Computational search for a given formation energy in crystals that contain carbon

Among 10 crystals that contain carbon, one with a formation energy of 0.618 eV/atom, within 0.060 eV/atom, is sought. The formation energy is calculated for one candidate at a time at the PBE level with CP2K. Earlier calculations provide the volume per atom of every candidate, and these values are collected below.

| candidate | volume per atom (Å³) |
|---|---|
| AlWCO (P3m1) | 11.792 |
| Si5C2 (R3m) | 15.132 |
| LuZnTlC2 (P-4m2) | 18.984 |
| Zr5C2N3 (I4/mmm) | 12.473 |
| ZrMoC2 (R-3m) | 11.631 |
| Nb3C2 (P6_3/mmc) | 13.597 |
| Cd3Si3B2C2 (P-6m2) | 14.870 |
| TaWCN (R3m) | 10.821 |
| TaCrWC (P-6m2) | 13.141 |
| Ta2Nb4C3N3 (Pc) | 11.187 |

Candidates are selected on the basis that, for crystals that contain carbon, earlier results mostly link a larger volume per atom with a higher formation energy.

A value of -1.500 eV/atom is obtained for Zr5C2N3, the first candidate.

The result lies below the target, and the next candidate is therefore LuZnTlC2, whose volume per atom is larger at 18.984 Å³. A value of 0.790 eV/atom is obtained.

As the result is too high, Si5C2 is calculated next, its volume per atom of 15.132 Å³ being smaller. It yields 0.617 eV/atom.

The target of 0.618 eV/atom is thus met by this crystal, and no further candidates were examined.